Which of 14 crystals that contain lanthanum has a maximum zone-centre phonon frequency without LO shift of 1226.17 cm⁻¹, within 10.00 cm⁻¹? The maximum zone-centre phonon frequency without LO shift is calculated with MACE-MPA-0+D3(BJ) in MACE, one candidate at a time.

The mean atomic mass of each candidate is already known:

```
candidate  structure  mean atomic mass (u)
LaYAl2O6         R32                    38
LaGaB2O6          R3                    33
La2I3Cl3        Amm2                    96
LaMg2TaO6       C2/m                    46
NaLaZr2O6      I-42m                    44
LaNb2AlO8         C2                    40
KLaHf2O6        Pmm2                    63
Ba2LaRuO6        P-1                    61
LaScTa2O8         Cm                    56
LaScIn2O6      P-3m1                    51
La2TiPbO6        R-3                    63
LaScSi2O7         C2                    32
KLaSn2O6       Fm-3m                    51
CsLaAu4O8        I-4                    85
```

The choice is guided by earlier results for crystals that contain lanthanum: a higher mean atomic mass usually comes with a lower maximum zone-centre phonon frequency without LO shift.

The first candidate is NaLaZr2O6, with a maximum zone-centre phonon frequency without LO shift of 773.53 cm⁻¹.

The result lies below the target, so LaGaB2O6 is tried next, as its mean atomic mass is lower (33 u). It gives 1225.10 cm⁻¹.

This meets the target within the tolerance, so the search ends here with this crystal.